FeNi4Pt (P3m1): in-plane stress as controlled by biaxial strain in the (0001) plane

The question addressed here is what biaxial strain in the (0001) plane gives FeNi4Pt (P3m1) an in-plane stress of -4.65 GPa, to within 0.40 GPa. Each step is a calculation with PBEsol, carried out in VASP 6.6.1. The available settings are limited to -1, -0.5, +0.5 and +1 %.

Run 1 is at +0.5 % and gives 2.13 GPa.

The current value is too high, and more stretching needs more tensile stress. The search therefore continued with -1 %, which produced -4.88 GPa.

This meets the target within the tolerance, and the search finished after two runs.

Between the runs, an interpolated estimate for exactly -4.65 GPa is -0.951 %.